This section looks for a band gap of 1.5 eV, within 0.2 eV, among 8 crystals of space group R-3m. We compute the band gap of each candidate separately, with GLLB-SC in GPAW 26.7.0. The geometries come from an earlier relaxation with r2SCAN+D3(BJ).

The mean atomic mass of each candidate is already known. The table lists it.

| candidate | mean atomic mass (u) |
|---|---|
| Zn3CdCl8 | 49 |
| MgCl2 | 32 |
| Bi2S3 | 103 |
| Bi2TeS2 | 122 |
| CdBr2 | 91 |
| CdCl2 | 61 |
| Bi2TeSe2 | 141 |
| B4PN3 | 15 |

Earlier results for crystals of space group R-3m show that those with a higher mean atomic mass mostly have a smaller band gap. This guides the choice of candidate.

The first candidate is B4PN3. Its band gap comes out at 4.5 eV.

This is too high. So a crystal with a higher mean atomic mass is next: CdCl2, with a mean atomic mass of 61 u. It gives 6.0 eV.

For CdCl2, the value moved away from the target, contrary to the rule of thumb. The mean atomic mass alone does not decide the result. We continue. Since the result is too high, Bi2TeSe2 comes next. Its mean atomic mass of 141 u is higher. The calculation gives 1.5 eV.

The crystal matches the target within the tolerance. The search ends.